### Selecting from crystals that contain scandium by mean nearest-neighbour distance

Using GPAW 26.7.0 with rSCAN, the workflow calculates the mean nearest-neighbour distance of 9 crystals that contain scandium one by one until it finds a value of 2.12 Å, within 0.03 Å. Each candidate's mean atomic mass is already known and serves as a guide. The values are listed below.

| candidate | structure | mean atomic mass (u) |
|---|---|---|
| ScNi2 | cubic Laves | 54.1 |
| Sc6Al2O | Fm-3m | 37.7 |
| ScAl | Fd-3m | 36.0 |
| YScSi2O7 | C2 | 27.5 |
| Ca2ScTaO6 | Fm-3m | 40.2 |
| ScRu | CsCl type | 73.0 |
| ScPtSb | half-Heusler | 120.6 |
| ScAlN2 | P3m1 | 25.0 |
| ScN | P6_3/mmc | 29.5 |

In earlier results for crystals that contain scandium, crystals whose mean atomic mass is higher mostly have a mean nearest-neighbour distance that is larger, which serves as a guide for the selection.

The first calculation, for ScAlN2, yields 1.94 Å. The result falls short of the target, so the search moves to Sc6Al2O, whose mean atomic mass of 37.7 u is higher. It gives 2.39 Å. From the last two points, a linear estimate suggests a mean atomic mass of roughly 30.1 u. The candidate nearest to this is ScN, with 29.5 u, and its result is 2.14 Å. This crystal satisfies the target within the tolerance, which ends the search after three runs.